### Determination of the strain along [010] under uniaxial stress yielding a specified mean nearest-neighbour distance for NiRuWMo (Pmm2)

Calculations with PBEsol in VASP were used to find the strain along [010] under uniaxial stress at which NiRuWMo (Pmm2) attains a mean nearest-neighbour distance of 2.6337 Å, within 0.0010 Å. The settings available for the runs are limited to -1.6, -0.8, 0, +0.8 and +1.6 %.

A first run was made at -0.8 % and gave 2.6293 Å. Because stretching a crystal usually moves its atoms apart, a value that is too low indicates on which side the next setting should lie. Accordingly, +0.8 % was tried, with a result of 2.6408 Å.

According to a straight line through the two latest results, the target lies at about -0.19 %. At 0 %, the nearest possible setting, 2.6367 Å was obtained. No setting was found to meet the target. Results for -0.8 % and 0 %, which are adjacent among the available settings, enclose 2.6337 Å, yet both lie outside the tolerance. Linear interpolation places the target near -0.32 %. The closest result, 2.6367 Å, was obtained for 0 %.